**Search over biaxial strain in the (0001) plane for the minimum direct gap of GaInSeS (P3m1)**

Target: minimum direct gap of GaInSeS (P3m1) at 0.30 eV ± 0.04 eV. Variable: biaxial strain in the (0001) plane. Method PBE+D3(BJ), program GPAW. Runs are available only at -2.4, -1.2, 0, +1.2 and +2.4 %.

First run at 0 % gives 0.69 eV. Value too high. Probe at -1.2 % to find the direction: 0.91 eV. A line through the last two results gives about +2.1 %. Nearest setting is +2.4 %, result 0.30 eV. The result is close enough to 0.30 eV. Search ends.